**A search over pressure for a target volume per atom in ZnCdSe2 (P-4m2)**

For ZnCdSe2 (P-4m2), we look for the pressure that gives a volume per atom of 23.67 Å³, accepting a deviation of 0.10 Å³. The runs are done with VASP 6.6.1 at the PBEsol level. No settings other than 0, 2, 4 and 6 GPa can be used for a run.

Run 1 is made at 0 GPa. Result: 25.18 Å³. Known from physics: pressure lowers the volume per atom. With the current value too high, the search moves to 2 GPa and obtains 24.40 Å³. A straight line through the two latest points gives about 3.9 GPa. We run the nearest available setting, 4 GPa, and get 23.72 Å³. The target is reached within the tolerance after three runs, and the search is complete.